**Matching a target minimum direct gap within a set of crystals that contain oxygen**

Which of 11 crystals that contain oxygen has a minimum direct gap of 7.25 eV, within 0.20 eV? We calculate the minimum direct gap one candidate at a time with MGGAC in VASP. All calculations start from structures relaxed earlier with PBEsol. Below, each candidate is listed with its mean atomic mass, which we already know.

| candidate | structure | mean atomic mass (u) |
|---|---|---|
| ZrWMoO8 | Cm | 45.36 |
| SiO2 | P3_221 | 20.03 |
| CaTiO3 | Amm2 | 27.19 |
| SiO2 | I-42d | 20.03 |
| SiO2 | P4_12_12 | 20.03 |
| LaCu2BiSe2O2 | P4mm | 83.12 |
| PbTiO3 | Amm2 | 60.61 |
| BaTiO3 | Amm2 | 46.64 |
| SiO2 | fluorite | 20.03 |
| SrTiO3 | Amm2 | 36.70 |
| ZrHfMo4O16 | C2/m | 41.34 |

Earlier results give us a hint for crystals that contain oxygen. Those whose mean atomic mass is higher mostly have a minimum direct gap that is smaller, so we pick candidates with that in mind.

Our first calculation is for PbTiO3, and it gives a minimum direct gap of 2.56 eV. Since the result is below the target, we pick a crystal with a lower mean atomic mass, namely SiO2 (P3_221) (20.03 u). It gives 7.28 eV. That lies close enough to 7.25 eV, so this is the crystal the search was meant to find.